Among 8 crystals that contain oxygen, one with a band gap of 4.7 eV, within 0.1 eV, is sought. Calculations use HSE06@PBE in GPAW 26.7.0, one candidate per run. Before the calculations, each structure was relaxed with r2SCAN.

Known mean atomic mass for all candidates is listed below.

| candidate | structure | mean atomic mass (u) |
|---|---|---|
| CsKPO3F | Pnma | 38.6 |
| LaYO3 | C2/m | 55.2 |
| Sn2O3 | P2_1/c | 57.1 |
| SnO2 | I4_1/amd | 50.2 |
| Si3GeO8 | C2/m | 23.7 |
| Hf2N2O | I4/mmm | 80.2 |
| ZrSiGeO6 | P2 | 32.0 |
| HfO2 | Pbca | 70.2 |

The choice is guided by earlier results for crystals that contain oxygen: where the mean atomic mass is higher, the band gap is mostly smaller.

1. Candidate one, CsKPO3F, yields 6.6 eV.
2. The value is too high. Sn2O3, whose mean atomic mass is higher at 57.1 u, gives 2.0 eV.
3. The last two results, joined by a straight line, point to a mean atomic mass of about 46.2 u. Next is SnO2 (50.2 u): 3.3 eV.

The search rule, applied to the data collected, narrows the required mean atomic mass to between 38.6 u and 50.2 u. None of the candidates still untested lies inside these limits. SnO2 came closest, with 3.3 eV. The search is therefore stopped without a crystal that meets the target of 4.7 eV.